My aim was to find the pressure for which the band gap of WO3 (P6/mmm) comes to 0.687 eV with an accuracy of 0.004 eV. I did this with PBEsol in Quantum ESPRESSO. I could only run the calculations at 0, 5, 10, 15 and 20 GPa.

My first run, at 0 GPa, gave 0.639 eV. I began with the extreme setting, but the value it gave was too low. All remaining settings lay on one side of it. With 5 GPa I obtained 0.665 eV.

The straight line through the two most recent points meets the target at about 9.2 GPa, so I chose 10 GPa as the nearest possible setting. This gave 0.688 eV. Because this result is within the tolerance of the target, I did not need any further runs.